The question is at which biaxial strain in the (10-10) plane the strain normal to the plane of SiC (P6_3mc) reaches -0.34 %, within 0.04 %. We answer it with PBEsol calculations in GPAW. Only the settings -1, -0.5, +0.5 and +1 % can be used here, so any value in between has to be judged from these runs.

We start at -0.5 %. This gives 0.18 %.

The current value is too high, and a crystal that is stretched in a plane usually gets thinner across it. This points to +1 % as the next setting. The run gives -0.34 %.

This falls inside the tolerance, so no further runs are needed. In total the search took two runs.